The aim is to find the strain along [110] under uniaxial stress at which the volume per atom of Ba2ZrTiO6 (P4/mmm) reaches 13.222 Å³, within 0.010 Å³. Calculations with LDA in VASP 6.6.1 are used to answer this. Calculations are available only at the settings -2, -1, 0, +1 and +2 %.

The search begins at 0 %, where the result is 13.312 Å³.

It is established that stretching a crystal usually gives it more volume. Since the value so far is too high, the search moved to -1 %, where the calculation gave 13.247 Å³.

The last run came closer but fell short, so the setting is moved further, to -2 %. This gives 13.182 Å³.

Although the target of 13.222 Å³ lies between the results for -2 % and -1 %, which are adjacent settings, neither result is within the tolerance. Of the two, -1 % comes closest, giving 13.247 Å³. Interpolating linearly between them, the target would be reached at about -1.4 %.

Each run mentioned above appears in the table below, listed in the order of its calculation.

| strain (%) | volume per atom (Å³) |
|---|---|
| 0 | 13.312 |
| -1 | 13.247 |
| -2 | 13.182 |